## How I picked one of the films that contain gallium for its band gap

I wanted to find, among 12 films that contain gallium, one with a band gap of 1.980 eV give or take 0.080 eV. Each candidate was calculated in turn with PBE in CP2K.

I collected the mean nearest-neighbour distance of the candidates from earlier calculations in this table:

```
candidate,crystal structure,film,mean nearest-neighbour distance (Å)
GaB2P3(10-10),–,"8 Å, Ga at the surface",2.0352
Sc2GaN3(010),Immm,8.9 Å,2.1699
ScAlGa2O6(100),–,"12 Å, Sc at the surface",1.8756
Ga2AsP(11-20),R3m,3.9 Å,2.3541
ScAlGaN3(010),Imm2,8.8 Å,2.0894
GaInSbAs(100),Pmm2,10.9 Å,2.6245
GaInAsP(11-20),P3m1,4.1 Å,2.4098
Ga2O3(0001),R-3c,9.0 Å,1.9052
YAl2GaO6(0001),–,"9 Å, Y at the surface",1.8986
AlGa2InO6(100),–,"12 Å, In at the surface",1.8845
GaInAs2(11-20),R3m,8.3 Å,2.5333
Al2GaP2N(100),I-4m2,7.3 Å,2.1144
```

Among films that contain gallium, a larger mean nearest-neighbour distance has mostly gone with a smaller band gap in earlier results. I relied on that when picking candidates.

1. I started with Ga2O3(0001), which gives 2.530 eV.
2. This is too high, so a crystal with a larger mean nearest-neighbour distance is next: ScAlGaN3(010), with 2.0894 Å. It gives 1.964 eV.

So this crystal is the answer, after two runs.